Screening of crystals that contain tantalum for effective electron mass

This memo describes a search among 11 crystals that contain tantalum for one with an effective electron mass of 0.64 mₑ, within 0.06 mₑ. Candidates are calculated one by one with PBE in SIESTA 5.4.2. The crystal structures used here had previously been relaxed with PBEsol.

The candidates and their band gap, as obtained in earlier calculations, are listed in the table below.

```
candidate	band gap (eV)
Ba2TaAlO6 (Fm-3m)	3.6
Li2TaCo3O8 (R-3m)	0.9
TaNbAl2O8 (Cm)	3.6
LaTaPb2O6 (C2/m)	1.9
Li2TaNbO6 (R-3)	2.8
YScTa2O8 (P1)	3.3
Ta2O5 (Pmmn)	2.1
TaNbAg2O6 (R-3)	1.4
ScTa2AlO8 (P2)	3.5
TaPb2BiO6 (Amm2)	1.6
Na2TaNbO6 (R3)	2.6
```

The selection relies on a trend seen in earlier results for crystals that contain tantalum: those with a larger band gap mostly have a larger effective electron mass. The initial candidate is Ta2O5, which gives 0.41 mₑ. With the result too low, a candidate with a larger band gap is selected, namely Na2TaNbO6 at 2.6 eV. It yields 0.61 mₑ. This is the crystal that was sought, and the search ends.